Among 8 films that contain gallium, which one reaches an ionisation energy of 5.12 eV, within 0.03 eV? Candidates are calculated one by one with PBEsol in GPAW with local orbitals. All calculations start from structures already relaxed with PBE.

From earlier calculations, the band gap of each candidate is already known:

| candidate | crystal structure | film | band gap (eV) |
|---|---|---|---|
| Ga5SbP4(100) | Imm2 | 8.0 Å | 1.2 |
| AlGa2As2P(11-20) | P3m1 | 6.0 Å | 0.4 |
| GaInSb2(11-20) | P3m1 | 9.1 Å | 1.0 |
| Al5Ga3In2N10(11-20) | – | 8 Å, In at the surface | 1.3 |
| GaAlN2(11-20) | – | 8 Å, Ga at the surface | 2.0 |
| AlGaInAs3(010) | Imm2 | 8.3 Å | 1.1 |
| GaSb(110) | – | 11 Å, Sb at the surface | 0.4 |
| Al5Ga3B2N10(11-20) | – | 8 Å, B at the surface | 2.1 |

To pick the next candidate, it helps that earlier results for films that contain gallium show the ionisation energy mostly rising with the band gap: a larger band gap tends to mean a higher ionisation energy. For GaAlN2(11-20), the first candidate, the calculation gives 5.78 eV. That is too high, so a crystal with a smaller band gap comes next: GaInSb2(11-20), whose band gap is 1.0 eV. It gives 4.69 eV. The last two results, joined by a straight line, reach the target at a band gap of about 1.4 eV. So next is Al5Ga3In2N10(11-20), with 1.3 eV, giving 5.28 eV. Drawing a straight line through the last two points, the target sits near a band gap of 1.2 eV. The closest remaining candidate is Ga5SbP4(100) at 1.2 eV, which gives 5.14 eV. This crystal matches 5.12 eV within tolerance, which ends the search.